# Adjusting biaxial strain in the (0001) plane to reach a target band gap for BN (P6_3/mmc)

Question: at which biaxial strain in the (0001) plane does the band gap of BN (P6_3/mmc) reach 3.468 eV, within 0.020 eV? Answered with LDA calculations in GPAW 26.7.0. All geometries come from a prior relaxation with rev-vdW-DF2. Only the settings -2.4, -1.2, 0, +1.2 and +2.4 % are open for runs.

At 0 % the calculation gives 3.365 eV. Below target. To find the direction, a second run at -2.4 %: 3.553 eV. From a linear estimate, the target lies at about -1.3 %. Running the nearest setting, -1.2 %: 3.459 eV. This meets the target within the tolerance, and no further runs are needed.